## Ionisation energy of MnCdCl4 (single layer) and the share of Cl replaced by Br required for a given value

At what share of Cl replaced by Br does the ionisation energy of MnCdCl4 (single layer) reach 5.968 eV, within 0.010 eV? Calculations with PBE in GPAW are used to answer this. Before these calculations, the structures were relaxed with PBEsol. Calculations are available at the following settings only: 0, 50, 75 and 100 %.

A first run at 100 % gives 5.907 eV. The search began at the end of the range. That first value was too low. So the remaining settings all lie on one side. Next comes 50 %, which gives 6.099 eV. Drawing a straight line through the two latest results gives roughly 84 %. The run is made at 75 %, the nearest available, and returns 5.964 eV. The result meets the target within the tolerance, and the search stops here, after three runs.